The volume per atom of ZnCdSe2 (R3m) as a function of biaxial strain in the (0001) plane

This section locates, by PET-OMAD-S+D3(BJ) calculations in UPET 0.3.1, the biaxial strain in the (0001) plane for which the volume per atom of ZnCdSe2 (R3m) equals 25.3 Å³ within 0.1 Å³. Calculations are available only at 0, +1, +2 and +3 %.

The calculation at 0 %, the starting point, gives 24.4 Å³. The value so far is too low. Since stretching a crystal usually gives it more volume, the next run used +2 %, which gave 25.0 Å³.

A straight line through the last two runs reaches the target at about +3.0 %. The nearest available setting, +3 %, gives 25.3 Å³. The target of 25.3 Å³ is thus met within the tolerance, and the search stops here.

In order of execution, the runs are as follows.

```
strain (%)  volume per atom (Å³)
0                           24.4
2                           25.0
3                           25.3
```